We want to find, among 10 crystals that contain indium, one whose band gap is 3.1 eV to within 0.1 eV. Each candidate is calculated in turn with PW91 in SIESTA 5.4.2. These calculations start from structures previously relaxed with PBEsol. For each candidate, the mean atomic mass is known in advance, as listed here.

```
candidate   structure  mean atomic mass (u)
YSc2In3N6        C2/m                  50.6
Al2GaInSe6         R3                  71.2
Al2GaInO6          R3                  33.5
Al2GaInS6          R3                  43.1
Ti6InSn         P-6m2                  65.1
Sc4AlInN6        C2/m                  33.8
InAu2        P6_3/mmc                 169.6
Ti6GaIn         P-6m2                  59.0
Sc3InN4          C2/c                  38.2
Ga2InN3          P3m1                  49.4
```

Earlier results help here. Among crystals that contain indium, those whose mean atomic mass is higher mostly have a band gap that is smaller, and this guides the choice.

The first candidate is Sc4AlInN6, and its band gap comes out as 0.9 eV.

The result is too low. Following the rule of thumb, we pick Al2GaInO6, which has a lower mean atomic mass of 33.5 u, and obtain 3.1 eV.

That settles the search: this crystal is the one that was looked for.